Take Pb3O4 (Pbam). Which thickness of a film with (100) faces gives it an electron affinity of 4.88 eV, to within 0.02 eV? We'll find out by running LDA in CP2K. Structures first, then these numbers. The structures were relaxed with HSE06. Runs are possible at 6.8, 10.2, 13.6 and 17 Å. That's the full list.

At 17 Å, the result is 5.23 eV. That's our starting point. Too high at the extreme setting. So we can drop that end and look only the other way. 10.2 Å is next. The result is 5.17 eV.

Still short of the target. We go further, to 6.8 Å. There it's 4.88 eV. This one is within the tolerance. So we are finished. It took three runs.

To sum up, here are all the runs in the order we made them.

```
thickness (Å)  electron affinity (eV)
17                               5.23
10.2                             5.17
6.8                              4.88
```